A volume per atom of 13.6 Å³, within 1.0 Å³, is wanted from one of 11 crystals that contain calcium. Calculations with SevenNet-0 in SevenNet test the candidates one after another. We already have the mean atomic mass for all candidates. The table lists it.

```
candidate      structure  mean atomic mass (u)
CaMoPb2O6          Fm-3m                  64.6
CaTe3             P4/mmm                 105.7
SrCaZrRuO6           I-4                  41.6
Ca2Hg3Sn            R-3m                 133.4
BaCaO4              Cmmm                  40.2
CaI2                Pnnm                  98.0
Rb2SrCaBr6        P2_1/c                  77.8
Ca2SiGeSn2O10         C2                  36.1
CaNb2Se6        P4_2/mnm                  77.7
Ca2Ga2O5            Ima2                  33.3
Ca3ZnS4            Pm-3m                  39.2
```

In crystals that contain calcium, a higher mean atomic mass tends to come with a larger volume per atom. Earlier results show this, and it steers the next pick.

First comes CaMoPb2O6, with a result of 14.8 Å³.

We need to come down, so we choose SrCaZrRuO6, whose mean atomic mass is lower, at 41.6 u. This gives 13.1 Å³.

So this crystal is the one. The search took two runs.